Finding a crystal with a set melting point among crystals that contain yttrium

The search covers 12 crystals that contain yttrium. Target: a melting point of 1912 K, within 40 K. Each candidate is calculated in turn, with PBEsol in VASP. A machine-learned potential gave a first melting point, which was then corrected to PBEsol. Earlier calculations give the formation energy of each candidate:

```
candidate,structure,formation energy (eV/atom)
YAu,CsCl type,-0.865
YZn5,P6/mmm,-0.314
YS,rock salt,-2.144
YSb,rock salt,-1.197
YPt,Pnma,-1.233
YHg,CsCl type,-0.615
YGa2,P6/mmm,-0.718
YAl2,cubic Laves,-0.551
YCu,CsCl type,-0.222
YBi,rock salt,-0.963
YNi,Pnma,-0.427
YSi2,P6/mmm,-0.617
```

Among crystals that contain yttrium, a higher formation energy mostly goes with a lower melting point. Earlier results show this. The choice of candidate follows it.

First up: YHg, with a calculated melting point of 1617 K. The value lies below the target. A candidate with a lower formation energy is needed. YBi, at −0.963 eV/atom, gives 1948 K. This is the crystal sought. The search ends after two runs.